Finding the strain along [001] under uniaxial stress that gives ZrCoBi (half-Heusler) a chosen density

We want to know at which strain along [001] under uniaxial stress the density of ZrCoBi (half-Heusler) reaches 10.175 g/cm³, within 0.005 g/cm³. We answer this with r2SCAN calculations in GPAW. Runs are available at -1.5, -1, -0.5 and 0 % and at no other settings.

We begin at 0 % and obtain 10.086 g/cm³. The value obtained so far is too low. Since stretching a crystal usually lowers its density, the next run uses -0.5 %, which gives 10.116 g/cm³. The linear estimate from the last two runs is about -1.48 %. The nearest setting we can use is -1.5 %, and it gives 10.177 g/cm³. This is within the tolerance, so the search is complete.

Below is a summary of all runs described in this section, in the order in which they were carried out.

| strain (%) | density (g/cm³) |
|---|---|
| 0 | 10.086 |
| -0.5 | 10.116 |
| -1.5 | 10.177 |